Let's find which strain along [100] under uniaxial stress brings the density of Pt2MoSi3 (Pmc2_1) to 10.79 g/cm³, within 0.01 g/cm³. The calculations use PBEsol in SIESTA 5.4.2. We can only run the calculation at a fixed set of settings, namely 0, +1, +2 and +3 %.

Our first setting is +1 %, and it gives 10.75 g/cm³. The current value is too low. It is known that stretching a crystal usually lowers its density. Following that, the next setting is 0 %, with a result of 10.79 g/cm³. So the result falls within the tolerance, and the search is finished after two runs.